Which of 9 films with (010) faces that contain antimony has an ionisation energy of 4.288 eV, within 0.030 eV? We calculate the ionisation energy for one candidate at a time, using PBE in GPAW.

Before we begin, it helps to see what is known. Earlier calculations give the following mean nearest-neighbour distances for the candidates.

```
candidate,crystal structure,film,mean nearest-neighbour distance (Å)
GaInSbAs(010),Pmm2,11.0 Å,2.635
Ge2BiSbTe5(010),Cm,9.3 Å,2.819
Al4SbAsP2(010),Cm,8.1 Å,2.411
Al6SbAs4P(010),Cm,18.4 Å,2.455
BiSbTe2S(010),C2/m,6.3 Å,2.708
Al3SbAs2(010),Imm2,12.5 Å,2.509
GaIn2Sb2As(010),Imm2,20.2 Å,2.661
Al2GaSbAs2(010),Cm,6.3 Å,2.510
Bi3Sb(010),Cm,9.1 Å,3.024
```

Among films with (010) faces that contain antimony, a larger mean nearest-neighbour distance has mostly gone with a lower ionisation energy in earlier results. This helps us decide which candidate to try. The search opens with Al3SbAs2(010), whose ionisation energy turns out to be 4.853 eV. Too high. To bring the value down, we move to a larger mean nearest-neighbour distance. The next candidate is Ge2BiSbTe5(010) with 2.819 Å, and it gives 4.613 eV. The value is above the target. We therefore choose Bi3Sb(010), which has a larger mean nearest-neighbour distance of 3.024 Å, and obtain 4.269 eV. We are now within the tolerance, so this is the crystal the search was meant to find.